The question was which of these 11 oxygen-doped crystals that contain nitrogen reaches a substitution energy of -0.95 eV, give or take 0.10 eV. I worked through them one by one with PBE in Quantum ESPRESSO.

I already had the distance to the site's neighbours of every candidate from previous calculations, listed below.

```
candidate  crystal structure                                                                defect  mean distance to neighbours (Å)
BN                  wurtzite                                             O-doped, cell of 36 atoms                           1.6787
YSc4N5                  R-3m                                             O-doped, cell of 30 atoms                           2.3262
ZnGeN2                   R3m                                             O-doped, cell of 28 atoms                           2.1218
YScAlN3                 P3m1                                             O-doped, cell of 24 atoms                           2.2709
HfTiN2                P4/mmm                                             O-doped, cell of 32 atoms                           2.2970
Zr4CN3                  Cmmm                                             O-doped, cell of 32 atoms                           2.3844
Y2BBr2N                    –                                      O-doped, sheet, cell of 24 atoms                           1.4487
GaN                   Cmc2_1  O-doped, +1.5% biaxial strain in the (11-20) plane, cell of 32 atoms                           2.0659
Ca2HN                  P-3m1                                             O-doped, cell of 36 atoms                           2.4253
Zr2HfTiN4                R3m                                             O-doped, cell of 32 atoms                           2.3188
Si2GeN4                   Pm                                             O-doped, cell of 28 atoms                           1.8860
```

The choice was guided by earlier results on oxygen-doped crystals that contain nitrogen: those with a larger distance to the site's neighbours mostly have a lower substitution energy.

1. I started with O-doped ZnGeN2, whose substitution energy came out at -1.19 eV.
2. That was too low. I tried O-doped GaN next, with a distance to the site's neighbours of 2.0659 Å, which is smaller, and found -0.99 eV.

So this is the crystal I was looking for, and I stopped after two runs.